**Matching a wanted density among crystals of space group C2**

Among 15 crystals of space group C2, I looked for a density of 4.051 g/cm³ to within 0.200 g/cm³, calculating one candidate at a time with r2SCAN in GPAW.

Each candidate's mean atomic mass was available before the search:

| candidate | mean atomic mass (u) |
|---|---|
| TaNb5Al4Mo6 | 83.1 |
| HfSi2O6 | 36.7 |
| Si11Sn | 35.6 |
| TiVSi2Ge2 | 50.0 |
| Zn2Pb2As3P | 100.1 |
| Cs2AlGaS4 | 61.3 |
| CdCuAgGeTe4 | 108.4 |
| Si3Ge | 39.2 |
| Mg3Zn3Al4N8 | 27.2 |
| Al3GaRu2 | 58.8 |
| Ta2SiGe3 | 101.3 |
| TiGe4SnO12 | 36.1 |
| AlInHgTe2S2 | 94.5 |
| Al2GaIn5Te8 | 107.4 |
| BaSr2Sn3O6 | 63.7 |

For crystals of space group C2, earlier results show a clear tendency: a higher mean atomic mass mostly comes with a higher density. I let this guide the choice.

1. First up is TiVSi2Ge2, with a density of 5.852 g/cm³.
2. The value is too high, so the next candidate has a lower mean atomic mass: Mg3Zn3Al4N8, at 27.2 u, giving 4.025 g/cm³.

This crystal fits the target of 4.051 g/cm³, and I stopped there after two runs.